Dependence of the volume per atom of ZnTe (zinc blende) on the strain along [111] under uniaxial stress and choice of a working point

Target: a volume per atom of 29.211 Å³ for ZnTe (zinc blende), within 0.030 Å³, reached by adjusting the strain along [111] under uniaxial stress. Method: vdW-DF-C09, in SIESTA. We can perform runs at 0, +1, +2 and +3 %, but at no other settings.

A first calculation at 0 % returns 28.963 Å³. The value so far is too low. Since stretching a crystal usually gives it more volume, the next run moves to +1 %, which gives 29.121 Å³. Assuming a straight-line dependence through the last two runs, the target would be met at about +1.6 %. At +2 %, the nearest available setting, the result is 29.279 Å³. The target of 29.211 Å³ is bracketed by the neighbouring settings +1 % and +2 %, but it is reached by neither of them within the tolerance. The smaller deviation belongs to +2 %, with 29.279 Å³. Drawing a straight line between the two results, the target would lie at about +1.6 %.